**A screen of crystals of three elements by volume per atom**

Our aim was to find a candidate among 12 crystals of three elements with a volume per atom within 0.500 Å³ of 20.794 Å³. The calculations were done one crystal at a time in VASP with N12.

We already have the mean atomic mass for all candidates. It is given in the following table.

| candidate | structure | mean atomic mass (u) |
|---|---|---|
| InAlN2 | P-4m2 | 42.45 |
| Al5CoRu4 | P4/mmm | 59.81 |
| SrRu2O6 | P-31m | 42.86 |
| CdGeAs2 | I-42d | 83.72 |
| Zn2SeS | I-42d | 60.45 |
| MgZn5Se6 | Pmm2 | 68.75 |
| Al3BiAs2 | Imm2 | 73.30 |
| TiMo3N4 | P-3m1 | 48.97 |
| Al3As2P | Imm2 | 43.63 |
| Cd2SeS | I-42d | 83.96 |
| BeCu3S4 | P-43m | 40.99 |
| CaPdTe | I4_1md | 91.37 |

Among crystals of three elements, earlier results show that a larger volume per atom is mostly found where the mean atomic mass is higher. This guided our choice.

We started with CdGeAs2, which gives 24.994 Å³. Since this is too high, the next candidate should have a lower mean atomic mass. We chose Al3BiAs2 (73.30 u) and got 25.068 Å³. Against our rule of thumb, Al3BiAs2 ends up further from the target. This shows that the mean atomic mass is not the only thing that counts, so we continued the search. Being too high, the result led to the choice of Zn2SeS, a crystal with a lower mean atomic mass of 60.45 u, which yielded 20.789 Å³. That is close enough, so this is the one.